Longitudinal speed of sound across crystals that contain magnesium

Target: a longitudinal speed of sound of 4.550 km/s, within 0.100 km/s. The candidates are 14 crystals that contain magnesium. We run PET-OMat-S calculations in UPET 0.3.1, one crystal after another.

The table below gives the known mean atomic mass of each candidate.

```
candidate    structure  mean atomic mass (u)
MgCo4S6            R-3                  41.1
MgCdPCl           Pmm2                  50.8
MgTi4NiO8        F-43m                  28.7
Mg3ZnSi2         Pn-3m                  32.4
MgMn3C           Pm-3m                  40.2
Mg2TiO4         spinel                  22.9
Lu2MgC2          P-3m1                  79.7
Mg5CdTe5Se        P31m                  79.2
MgVP2         P6_3/mmc                  34.3
SrMgGe           P-6m2                  61.5
MgZn3Te2SeS         Pm                  73.3
Mg3Te2Se          Immm                  67.8
MgIn3Pt2           R3m                 126.5
MgSiAs2          I-42d                  50.6
```

Earlier results for crystals that contain magnesium show a trend. Those with a higher mean atomic mass mostly have a lower longitudinal speed of sound. We use this to guide the choice.

The first candidate is Mg2TiO4. Its longitudinal speed of sound comes out as 8.340 km/s.

Too high. We move to a higher mean atomic mass and try Lu2MgC2 (79.7 u). The result is 4.484 km/s.

The result is close enough to the target. So this crystal is the one we wanted.